Screening crystals of space group P4/mmm for a given Drude plasma energy

Among 13 crystals of space group P4/mmm, I looked for one with a Drude plasma energy of 6.45 eV (within 0.10 eV), calculating candidates one by one with PBEsol in Quantum ESPRESSO.

The table below gives the Fermi velocity of the candidates, taken from earlier calculations.

\begin{tabular}{lr}
\hline
candidate & mean Fermi velocity (×10⁵ m/s) \\
\hline
ZrTaC2 & 7.5 \\
TiCu & 3.8 \\
HfVB2 & 6.1 \\
HfNbC2 & 7.1 \\
HfTaCN & 9.1 \\
NbNi2Rh & 2.4 \\
CoPd & 3.3 \\
NbRh & 6.2 \\
NbZn & 6.1 \\
Nb2CuRu & 3.3 \\
Ni3Pd & 2.4 \\
Zr2TiIn & 2.9 \\
TiAl2Ni & 3.8 \\
\hline
\end{tabular}

For crystals of space group P4/mmm, previous results indicate that the Fermi velocity and the Drude plasma energy tend to rise together: where the Fermi velocity is higher, the Drude plasma energy is mostly higher as well. This informs the order of candidates.

For the first candidate, Nb2CuRu, the Drude plasma energy comes out as 5.00 eV. The value is too low. Moving to a higher Fermi velocity, the next candidate was HfVB2, with 6.1 ×10⁵ m/s, and it gave 5.88 eV. A linear estimate from the last two results points to a Fermi velocity near 7.9 ×10⁵ m/s. The closest remaining candidate is ZrTaC2, at 7.5 ×10⁵ m/s, which gives 6.37 eV. That matches the target of 6.45 eV, so this crystal is the one looked for.